Which strain along [0001] under uniaxial stress puts the density of GaAlN2 (R-3m) where I want it

Using PET-MAD-S 1.6 in UPET 0.3.1, I vary the strain along [0001] under uniaxial stress until the density of GaAlN2 (R-3m) is 5.881 g/cm³ to within 0.007 g/cm³. The settings open to me are -0.8, 0, +0.8 and +1.6 %, and nothing else.

I started at 0 % and got 5.898 g/cm³. The current value is too high, and stretching a crystal usually lowers its density. That points me to +1.6 %, which came out at 5.827 g/cm³. I picked +0.8 %, between 0 % and +1.6 %, because the target lies between their results. It gives 5.863 g/cm³. No setting hits the target. 0 % and +0.8 % are neighbours, and 5.881 g/cm³ lies between their results, but neither is within tolerance. The closest is 0 % with 5.898 g/cm³. A straight line between the two reaches 5.881 g/cm³ at about +0.39 %.